Which strain along [010] under uniaxial stress gives Al3As2P (Imm2) a transverse strain of 0.59 % within 0.06 %? Runs with GFN1-xTB in tblite answer this. Only the settings -2, -1, +1 and +2 % are available for runs.

Run 1 at -1 %: 0.28 %. As a crystal that is stretched in one direction usually shrinks across it, a value that is too low points to -2 %. That run gives 0.55 %. The search is complete after two runs, as this result lies within tolerance.